One at a time, 12 crystals that contain phosphorus are calculated with PBEsol in the unnamed plane-wave code until one shows a bulk modulus of 239 GPa, within 7 GPa.

Values of the mean nearest-neighbour distance for all candidates are available from earlier calculations and appear below.

\begin{tabular}{lr}
\hline
candidate & mean nearest-neighbour distance (Å) \\
\hline
Ga2BP3 (Cmc2\_1) & 2.10 \\
Al3GaP4 (Pm) & 2.36 \\
Ga3AsP2 (Imm2) & 2.37 \\
GaIn3As3P (Amm2) & 2.50 \\
Al2In2SbP3 (Amm2) & 2.46 \\
Al4SbAsP2 (I-42m) & 2.44 \\
AgBiPCl (Pmn2\_1) & 2.52 \\
AlGa2BP4 (Pm) & 2.17 \\
Cd2Sn2AsP3 (C2) & 2.54 \\
B2PN (Cm) & 1.68 \\
TaWMo2P4 (Pmm2) & 2.45 \\
Zn2Ge2Sb3P (C2) & 2.45 \\
\hline
\end{tabular}

The choice is guided by earlier results for crystals that contain phosphorus: in these, a larger mean nearest-neighbour distance mostly comes with a lower bulk modulus.

The first candidate is Ga2BP3, and its bulk modulus comes out as 106 GPa. Too low a result calls for a smaller mean nearest-neighbour distance, and B2PN, with 1.68 Å, gives 238 GPa. Since this is within the tolerance of the target value, this crystal is the one that was looked for, found after two runs.